Problem: which of 10 films that contain iodine has an ionisation energy of 5.162 eV, to within 0.040 eV? We calculate the ionisation energy with PBE in GPAW 26.7.0, one candidate at a time.

Before starting, it helps to collect what earlier calculations tell us about the band gap of each candidate:

```
candidate        crystal structure                     film  band gap (eV)
CaIF(11-20)               P6_3/mmc                   11.0 Å          3.700
CsTlI2(10-10)                P-3m1                   18.0 Å          2.836
CsTl2I3(110)                     –  10 Å, Tl at the surface          1.765
NaI(001)                 rock salt                   12.8 Å          3.704
KI(001)                          –    8 Å, K at the surface          3.755
Cu2ICl(010)                 Pmc2_1                   21.0 Å          0.819
InTlI2(010)                      –  12 Å, Tl at the surface          1.378
Cs2IF(11-20)                  R-3m                    4.8 Å          3.578
CsInI2(10-10)                P-3m1                   17.9 Å          2.454
Cs2RbKI4(11-20)                  –   11 Å, K at the surface          3.429
```

In earlier work on films that contain iodine, crystals with a larger band gap mostly had a higher ionisation energy. We rely on this trend, within films that contain iodine, to pick the next candidate.

1. Our first candidate, CsTlI2(10-10), gives 5.528 eV.
2. The value exceeds the target. Next is CsInI2(10-10), with a smaller band gap, namely 2.454 eV. The calculation gives 5.162 eV.

This crystal matches the target of 5.162 eV, and the search ends after two runs.